# Ag2GePbO4 (P-3m1): adjusting pressure to reach a required lattice parameter a

We seek the pressure for which the calculated lattice parameter a of Ag2GePbO4 (P-3m1) equals 3.154 Å within 0.005 Å. All runs use LDA in the unnamed plane-wave code. Calculations are available only at the following settings: 0, 2, 4 and 6 GPa.

We begin at 2 GPa, which yields 3.220 Å. So far the value is too high. It is known that pressure usually shortens the lattice parameters. The search therefore moves to 6 GPa, with the result 3.156 Å. This agrees with the target of 3.154 Å to within the tolerance, which ends the search after two runs.